**On the share of Zr replaced by Hf at which BaZr2SnO6 (Pmm2) attains a prescribed band gap**

We seek the share of Zr replaced by Hf at which BaZr2SnO6 (Pmm2) attains a band gap of 3.191 eV, within 0.004 eV, using PBE calculations in SIESTA. Calculations are, however, available only at 0, 25, 50, 75 and 100 %, so the answer must be drawn from these settings alone.

The first run, at 100 %, gives 3.200 eV.

At the extreme setting tried first, the value came out too high. This leaves only the settings on one side of it, and of these 75 % is the next to be tried, yielding 3.191 eV.

As this is within the tolerance of the target, the search is complete, having required two runs in all.